## A target surface energy among films with (110) faces that contain antimony

The question is which of 12 films with (110) faces that contain antimony has a surface energy of 0.86 J/m², within 0.05 J/m². The surface energy is calculated one candidate at a time with PBE in VASP 6.6.1.

The table below gives the mean nearest-neighbour distance of each candidate, taken from earlier calculations.

```
candidate       crystal structure    film  mean nearest-neighbour distance (Å)
AlSb(110)             zinc blende   8.7 Å                                2.683
TiCoSb(110)          half-Heusler   8.3 Å                                2.420
Ga2SbP(110)                Pmn2_1  10.7 Å                                2.433
GaSb(110)                  P4/mmm   8.7 Å                                2.856
MgPtSb(110)          half-Heusler  11.2 Å                                2.681
ZrCoSb(110)          half-Heusler   4.3 Å                                2.419
Ga2Ni3Sb2(110)               C2/m   3.6 Å                                2.369
AlInSbAs(110)              P222_1   4.4 Å                                2.552
MnPtSb(110)          half-Heusler  11.0 Å                                2.641
CdAuSb(110)          half-Heusler   4.7 Å                                2.771
Ni3Sn2Sb2(110)               C2/m   7.7 Å                                2.550
MnNiSb(110)          half-Heusler   8.4 Å                                2.495
```

Among films with (110) faces that contain antimony, a larger mean nearest-neighbour distance mostly goes with a lower surface energy. The search uses this rule to choose the next candidate. The search begins with TiCoSb(110), which gives a surface energy of 1.72 J/m². The value is above the target. The next candidate needs a larger mean nearest-neighbour distance. AlSb(110) has 2.683 Å and gives 0.54 J/m². From a linear estimate through the last two points, the target lies at a mean nearest-neighbour distance of about 2.612 Å. MnPtSb(110), at 2.641 Å, comes closest and returns 1.01 J/m². A straight line through the last two results puts the target at a mean nearest-neighbour distance of about 2.654 Å. Of the crystals left, MgPtSb(110) comes nearest with 2.681 Å, and it gives 0.84 J/m². The tolerance is met by this crystal. The search took four runs in total.